Calculations with r2SCAN in the unnamed code are used to identify the pressure that brings the density of SnP3 (R-3m) to 4.732 g/cm³, within 0.030 g/cm³. Results can be obtained at 0, 2, 4 and 8 GPa, and at no other settings.

An initial calculation at 0 GPa yields 4.129 g/cm³. The result so far is too low. The relation that pressure raises the density determines the side on which the search continues, and the calculation at 4 GPa yields 4.464 g/cm³.

According to a linear estimate from the last two runs, the target lies at about 7.2 GPa. The calculation is carried out at 8 GPa, the nearest available setting, and produces 4.745 g/cm³. This agrees with the target within the tolerance, so no further calculation is required.

The complete set of runs is given in the table below, in chronological order.

```
pressure (GPa)  density (g/cm³)
0                         4.129
4                         4.464
8                         4.745
```